## Searching among crystals of space group Cm that contain lead for a set value of density

The goal is to find, among 11 crystals of space group Cm that contain lead, a crystal with a density of 6.360 g/cm³. A deviation of 0.060 g/cm³ is accepted. The density of each candidate is computed separately with PBEsol in GPAW.

Below, the candidates are listed with their known mean atomic mass.

```json
[
  {"candidate": "HfTa2PbSe8", "mean atomic mass (u)": 114.95},
  {"candidate": "ZrTa2PbSe8", "mean atomic mass (u)": 107.67},
  {"candidate": "Ge4PbTe3Se2", "mean atomic mass (u)": 103.85},
  {"candidate": "Si3Sn2Pb3", "mean atomic mass (u)": 117.91},
  {"candidate": "TiTa2PbSe8", "mean atomic mass (u)": 104.06},
  {"candidate": "Si2Ge3Pb", "mean atomic mass (u)": 80.21},
  {"candidate": "Si3Ge2PbC2", "mean atomic mass (u)": 57.59},
  {"candidate": "SiGePb", "mean atomic mass (u)": 102.64},
  {"candidate": "Si5PbC6", "mean atomic mass (u)": 34.97},
  {"candidate": "Mg2ZnPbTe4", "mean atomic mass (u)": 103.95},
  {"candidate": "SiGe3Pb2", "mean atomic mass (u)": 110.06}
]
```

Within crystals of space group Cm that contain lead, the mean atomic masses and densities from earlier results mostly rise together. A higher mean atomic mass thus points to a higher density. This guides which candidate is tried next.

1. The first candidate is SiGe3Pb2. Its density comes out as 6.596 g/cm³.
2. Too high, so we move to a lower mean atomic mass. The candidate is SiGePb, at 102.64 u. The calculation yields 6.334 g/cm³.

This matches the target of 6.360 g/cm³ within the tolerance. It is the crystal that was sought.